Calculations with r2SCAN in VASP were run to find the biaxial strain in the (001) plane that brought the volume per atom of IrMoO5 (Amm2) to 13.6 Å³ within 0.1 Å³. The available runs covered 0, +1.2, +2.4 and +3.6 %, and nothing in between or beyond.

Run one was done at +3.6 % and gave 13.8 Å³.
Because stretching a crystal usually gives it more volume, and because the value so far was too high, the search continued with +1.2 %. This run gave 13.3 Å³.
A straight line through the last two runs reached the target at about +2.6 %. The nearest available setting was +2.4 %, which gave 13.6 Å³.
The result met the target of 13.6 Å³ within the tolerance, so no further runs were made.